# Band gap as a selection criterion within crystals that contain gallium

Among 8 crystals that contain gallium, which has a band gap of 1.543 eV, within 0.100 eV? To find out, we calculated the band gap of one candidate at a time with GLLB-SC in GPAW. The crystal structures used here had been relaxed beforehand with PBEsol.

We list below the mean atomic mass of all candidates, which is known beforehand.

```
candidate     structure  mean atomic mass (u)
AlGa2InAs4        P-4m2                 72.62
Al2GaBN4           P3m1                 23.82
Al2Ga3InN6         P3m1                 38.50
Ga4As3P            Amm2                 66.83
Zn2AlGa2InO8         Pm                 38.57
GaBiO3              R3c                 65.34
ZnGa2Se4          I-42m                 74.39
Ga4AsP3           P-43m                 55.84
```

The choice is guided by earlier results for crystals that contain gallium: those with a higher mean atomic mass mostly have a smaller band gap.

The first candidate is Al2GaBN4, whose band gap comes out as 5.301 eV. Too high a value calls for a higher mean atomic mass. The next candidate is Ga4As3P, at 66.83 u, and it gives 1.424 eV. A straight line through the last two results puts the target at a mean atomic mass of about 65.51 u. Of the candidates left, GaBiO3 comes nearest (65.34 u), and it gives 5.082 eV. We ended the search at this point. Both the values obtained so far and the rule used to pick candidates indicate that the wanted crystal should have a mean atomic mass between 65.34 u and 66.83 u. No candidate left untried lies in this window. The nearest value came from Ga4As3P (1.424 eV).